# Selecting from crystals that contain antimony by formation energy

Here the search runs over 10 crystals that contain antimony, seeking a formation energy of −1.57 eV/atom within 0.05 eV/atom. We compute one candidate at a time, with PBE+U in VASP.

We already have the mean atomic mass for all candidates. These values are listed here.

| candidate | structure | mean atomic mass (u) |
|---|---|---|
| EuFe4Sb12 | Im-3 | 108 |
| CoNi3Sb4O12 | P-1 | 46 |
| Eu5Al2Sb6 | Pbam | 119 |
| CaFe2Sb3O8 | Ama2 | 46 |
| Co2PbSb3O8 | Ama2 | 58 |
| Li4Fe3SbO8 | C2/m | 28 |
| EuPd2Sb2 | P4/nmm | 122 |
| Cr4Sb2O9 | Pbam | 40 |
| CsNi4SbO7 | Cc | 46 |
| Cs2Mn2Sb2O7 | Imm2 | 56 |

In earlier results for crystals that contain antimony, candidates with a higher mean atomic mass have mostly had a higher formation energy, which points the search in a useful direction.

For the first candidate, Cr4Sb2O9, the calculation gives −2.02 eV/atom. The value is below the target, so we turn to a crystal with a higher mean atomic mass. For Co2PbSb3O8, at 58 u, the result is −1.56 eV/atom. So this crystal is the answer, matching −1.57 eV/atom closely enough.